The question is which share of Mo replaced by W brings the volume per atom of Mo (bcc) to 15.98 Å³, within 0.02 Å³. It is answered with PBE in VASP. Values are available at 0, 25, 50, 75 and 100 %. Other settings have no entries.

The first run, at 100 %, gives 16.16 Å³.

The first run used a setting at one end of the range. Its result was too high. Only settings on one side are left. The next run uses 75 % and gives 16.06 Å³.

By a straight line through the last two points, the target lies at about 55 %. Nearest setting: 50 %. Result: 15.97 Å³.

This is close enough to 15.98 Å³. The search is complete.